Protocol: selecting one of the crystals of space group I4/mmm by its density

Aim: a crystal among 10 crystals of space group I4/mmm with a density of 4.147 g/cm³, within 0.200 g/cm³. Method: PBE in the unnamed plane-wave code, one candidate at a time. I use the known mean atomic mass of each candidate, given in this table:

| candidate | mean atomic mass (u) |
|---|---|
| Rb3Zn | 80.4 |
| Al2B3N5 | 15.6 |
| InAs3 | 84.9 |
| Ti6Ge | 51.4 |
| ZnBe4Te | 38.2 |
| Pb4TeSe3 | 149.2 |
| Cs3S | 107.7 |
| Cd3O | 88.3 |
| Mg2ZnN2 | 28.4 |
| KRu | 70.1 |

Guide for the search: among crystals of space group I4/mmm, earlier results show that a higher mean atomic mass mostly comes with a higher density.

For the first candidate, Al2B3N5, the result is 3.780 g/cm³. The last value is too low. I continue with Mg2ZnN2, whose mean atomic mass of 28.4 u is higher, and get 3.862 g/cm³. I estimate with a straight line through the last two results that the target lies at a mean atomic mass of about 72.9 u. The nearest remaining candidate, KRu (70.1 u), gives 4.035 g/cm³. This crystal is the one I was looking for, so the search ends here.